Which crystal has a lattice parameter a of 5.28 Å, within 0.05 Å? There are 8 crystals of space group I4mm that contain oxygen to choose from. We calculate the lattice parameter a for one at a time, with r2SCAN+D3(BJ) in the unnamed plane-wave code. The mean atomic mass of each candidate is already known. It is listed below.

| candidate | mean atomic mass (u) |
|---|---|
| Sr3ZrRuO7 | 47 |
| HfWO5 | 63 |
| TiWO5 | 45 |
| ZnSn3O4 | 61 |
| WSnO5 | 55 |
| GaCuO2 | 41 |
| WSiO5 | 42 |
| CaCdCu2Sn4O8 | 55 |

What do earlier results tell us? For crystals of space group I4mm that contain oxygen, the lattice parameter a is mostly larger when the mean atomic mass is higher. We pick candidates with this in mind.

For Sr3ZrRuO7, the first candidate, we get 4.03 Å.

We are too low. A crystal with a higher mean atomic mass should help. HfWO5 has 63 u and gives 5.28 Å.

This crystal is the one we were looking for.